### In search of the right share of S replaced by Bi: the density of states near the Fermi level of NbMoSe2S2 (P-6m2)

The aim here is to find the share of S replaced by Bi at which NbMoSe2S2 (P-6m2) attains a density of states near the Fermi level of 0.395 states/eV per atom, to within 0.006 states/eV per atom. The answer comes from calculations with PBE+D3(BJ), run in VASP. Within this study, a crystal can be computed at 0, 5.56, 12.5 and 25 % only.

At 12.5 %, the starting point, the calculation returns 0.504 states/eV per atom. The result is too high. To learn which way the value moves, a second calculation is made at 5.56 %, which returns 0.421 states/eV per atom.

The last step went the right way but not far enough, so the next run is at 0 %, further on. It gives 0.394 states/eV per atom. The value is acceptably close to 0.395 states/eV per atom, and no further runs are required.